Problem: which of 10 films that contain zinc has an ionisation energy of 7.253 eV, within 0.090 eV? We calculate the ionisation energy one candidate at a time, with HSE06@PBE in GPAW 26.7.0. The geometries used here come from an earlier relaxation with r2SCAN.

Before starting, we collect the band gap of each candidate. These results come from earlier calculations and appear in the table below.

| candidate | crystal structure | film | band gap (eV) |
|---|---|---|---|
| CaZnF4(001) | I4_1/a | 11.0 Å | 7.5 |
| ZnBeCdSe3(11-20) | P3m1 | 4.0 Å | 3.4 |
| MgZnO2(11-20) | P-6m2 | 5.2 Å | 3.0 |
| ZnSe(10-10) | P6_3mc | 3.4 Å | 3.2 |
| ZnS(10-10) | wurtzite | 9.8 Å | 3.5 |
| Mg2Zn4Te3S3(010) | Cm | 18.5 Å | 2.2 |
| CdZnS2(11-20) | P3m1 | 7.9 Å | 3.1 |
| Zn2CdO3(110) | Cmc2_1 | 10.1 Å | 2.3 |
| ZnO(10-10) | wurtzite | 8.4 Å | 2.7 |
| ZnWO4(010) | P2/c | 11.4 Å | 4.9 |

Earlier results give us a guide for films that contain zinc. The band gap and the ionisation energy mostly rise together in them. So a larger band gap points to a higher ionisation energy. Step 1: calculate Zn2CdO3(110). The result is 7.075 eV. The result falls short of the target. The next candidate should have a larger band gap. We take ZnO(10-10), whose band gap is 2.7 eV, and obtain 7.238 eV. We are done. The answer is ZnO(10-10), with 7.238 eV. In total we made two runs.